Finding the pressure that gives Y2BrNF2 (P-6m2) a target lattice parameter c

We look for the pressure at which Y2BrNF2 (P-6m2) has a lattice parameter c of 15.19 Å, within 0.02 Å, and run LDA calculations in Quantum ESPRESSO 7.5 to find it. Runs exist only at the following settings: 0, 1.5, 3 and 4.5 GPa.

At 4.5 GPa, the first calculation yields 15.06 Å.

The current value is too low, and pressure usually shortens the lattice parameters. The search therefore continues with 3 GPa, where it finds 15.18 Å.

The target, 15.19 Å, is reached within the tolerance, and the search stops.